# Search over isotropic strain for a set volume per atom of InP (zinc blende)

The question is which isotropic strain brings the volume per atom of InP (zinc blende) to 27.37 Å³, within 0.10 Å³. Calculations with r2SCAN in the unnamed plane-wave code answer it. The available settings are 0, +0.5, +1, +1.5, +2, +2.5 and +3 %. No others can be run.

The search starts at 0 %. The result is 25.76 Å³. The value so far is too low. It is known that a stretched lattice has more volume per atom. This points to +0.5 %. The run there gave 26.15 Å³. The linear estimate from the last two runs is about +2.06 %. The closest setting on offer is +2 %. The result is 27.34 Å³. This is close enough to 27.37 Å³. The search is complete.